Pressure needed for a target shortest interatomic distance in ZnSnO3 (R3c)

Goal: find the pressure at which ZnSnO3 (R3c) has a shortest interatomic distance of 1.988 Å, within 0.001 Å. We use PBEsol calculations in the unnamed code. Values are available at -2, -1, 0, 0.3, 0.7, 1.5, 5, 7.5 and 10 GPa. Other settings have no entries.

At 7.5 GPa, the first run gives 1.970 Å. The current value is too low. The next setting is 1.5 GPa, because pressure usually brings the atoms closer together. The result is 1.988 Å. The result is within the tolerance, so no further run is needed.